We seek the pressure that brings the volume per atom of PbTiO3 (P4mm) to 11.46 Å³, within 0.10 Å³, using MACE-MPA-0+D3(BJ) calculations in MACE. Runs can be made only at 0, 4, 8 and 16 GPa.

First result, at 0 GPa, is 13.46 Å³. The value so far is too high. Since pressure lowers the volume per atom, the next setting is 8 GPa, on the side this indicates. It gives 11.96 Å³.

The step helped but fell short. Going further, to 16 GPa, gives 11.50 Å³. That meets the target of 11.46 Å³ within the tolerance, so no further run is needed.